A crystal is sought among 12 crystals that contain calcium whose minimum direct gap lies within 0.200 eV of 1.893 eV. The candidates are calculated in turn with HSE06@PBE, run in GPAW. Structural relaxation preceded the calculations and was done with PBE.

Known mean atomic masses of the candidates:

\begin{tabular}{lrr}
\hline
candidate & structure & mean atomic mass (u) \\
\hline
SrCaH4 & Pmn2\_1 & 22.0 \\
BaSrCaMgSn2O8 & P3m1 & 46.8 \\
Ca4SeCI2 & C2/m & 63.1 \\
CaMgGe & half-Heusler & 45.7 \\
CaPbF4 & P4/mmm & 53.9 \\
Ca4ZnO5 & I4/m & 30.6 \\
BaSrCaMgSi2O8 & P3m1 & 33.8 \\
Ca4B3SbO10 & Cm & 26.4 \\
Ca3ZrSn2O9 & Cmmm & 39.5 \\
CaZn2HgS4 & P3m1 & 62.5 \\
CaZrAl2O6 & P4/mmm & 28.1 \\
CaCl2 & rutile & 37.0 \\
\hline
\end{tabular}

For crystals that contain calcium, earlier results suggest that a higher mean atomic mass usually comes with a smaller minimum direct gap, so the choice follows that trend.

For CaCl2, chosen first, the result is 6.888 eV. The result is above the target. The next candidate should have a higher mean atomic mass, and Ca4SeCI2 (mean atomic mass 63.1 u) gives 1.819 eV. Since this value is within the tolerance of the target, the crystal is the one sought, found after two runs.